Thickness of a film with (0001) faces as a means of setting the ionisation energy of AlGaO3 (R-3)

This study identifies, by calculation, the thickness of a film with (0001) faces required for the ionisation energy of AlGaO3 (R-3) to equal 5.892 eV within 0.030 eV. All runs use PBE as implemented in VASP. The settings considered here are limited to 4.5, 8.9, 13.4 and 17.9 Å.

An initial run at 17.9 Å yields 6.538 eV. With the extreme setting yielding an excessive value in the first run, the remaining candidates all lie on a single side. The subsequent calculation at 8.9 Å returns 6.536 eV. Moving further in the same direction, to 4.5 Å, is required, as the last step did not go far enough. The result is 5.884 eV. As this matches 5.892 eV within the tolerance, the procedure is complete after three runs.

All calculations are summarised in the following table, in chronological order.

| thickness (Å) | ionisation energy (eV) |
|---|---|
| 17.9 | 6.538 |
| 8.9 | 6.536 |
| 4.5 | 5.884 |